We search 14 crystals of space group P-62m that contain sulfur for one with a density of 9.03 g/cm³, within 0.30 g/cm³. Each candidate is calculated separately with PBE in VASP 6.6.1. We already have the mean atomic mass for each crystal, listed below.

| candidate | mean atomic mass (u) |
|---|---|
| Hf3Bi2S3 | 131.20 |
| Hf3Sb2S3 | 109.40 |
| Na2OsS4 | 52.06 |
| K5CuS3 | 39.47 |
| Cs5AgS3 | 96.51 |
| In3CuTe2S3 | 84.38 |
| Sc3CuTe2S3 | 61.09 |
| Ti3P2S3 | 37.72 |
| Ta9Co2S6 | 114.05 |
| LiS | 19.50 |
| Al3CuTe2S3 | 55.10 |
| CaMgCuS3 | 37.35 |
| CaMgCdS3 | 45.50 |
| Sc3CuSe2S3 | 50.28 |

Among crystals of space group P-62m that contain sulfur, mean atomic mass and density mostly rise together: a higher mean atomic mass tends to mean a higher density. This guides our choice.

For Na2OsS4, the first candidate, the density is 4.20 g/cm³. This is too low, so we pick a crystal with a higher mean atomic mass: Hf3Sb2S3, at 109.40 u. It gives 7.86 g/cm³. The linear estimate is a mean atomic mass of about 127.73 u. The closest remaining candidate is Hf3Bi2S3, at 131.20 u, which gives 8.94 g/cm³. That matches 9.03 g/cm³. The search ends after three runs.